## A search over strain along [0001] under uniaxial stress for a chosen Fermi velocity of Si2GeC (P3m1)

This search concerned the strain along [0001] under uniaxial stress needed for Si2GeC (P3m1) to reach a Fermi velocity of 4.589 ×10⁵ m/s, within 0.020 ×10⁵ m/s. The Fermi velocity was calculated with WC, using ABINIT 10.8.3. Before these calculations, the structures had been relaxed using r2SCAN. Runs could be performed only at -3.6, -2.4, -1.2 and 0 %.

A first run was made at 0 % and gave 4.906 ×10⁵ m/s. At the outermost setting the value was too high. This left the settings on one side only, and of these -1.2 % was taken next. It gave 4.739 ×10⁵ m/s. A straight line through the last two runs reached the target at about -2.3 %. The nearest available setting was -2.4 %, which gave 4.597 ×10⁵ m/s. This met the target within the tolerance, which concluded the search.

The table below collects every run from this section, in the order in which they were performed.

```
strain (%)  mean Fermi velocity (×10⁵ m/s)
0                                    4.906
-1.2                                 4.739
-2.4                                 4.597
```